Progress on finding the thickness of a film with (010) faces that gives TiTaO4 (Cmmm) the wanted maximum atomic spin moment

Our aim was to locate the thickness of a film with (010) faces at which TiTaO4 (Cmmm) has a maximum atomic spin moment of 0.74 μB, allowing a deviation of 0.01 μB, and we did this through a series of PBE calculations in VASP. The calculations could only be carried out at 3.4, 6.8, 10.2 and 13.6 Å, so the answer has to be read from these settings.

We began at 3.4 Å and obtained 0.79 μB.

After the first run, made at an extreme of the range, came out too high, the direction of the search was fixed, and the following run at 6.8 Å produced 0.74 μB.

The result matches the target of 0.74 μB within the tolerance, and with two runs made the search was finished.